The question is at which pressure the elastic constant C12 of Pd (fcc) reaches 223.5 GPa, within 2.0 GPa. Calculations with PBEsol in VASP are used to answer it. No settings other than 0, 2, 4, 6 and 8 GPa could be computed in this series.

A first calculation was made at 0 GPa. It gave 182.8 GPa. Because the first run was made at the extreme setting and its result was too low, the search can proceed in one direction only. The run at 4 GPa followed and gave 202.8 GPa. A straight line through the last two runs reaches the target at about 8.1 GPa. The nearest available setting, 8 GPa, gave 222.3 GPa. The result agrees with the target of 223.5 GPa within the tolerance, so no further runs are needed. The search took three runs.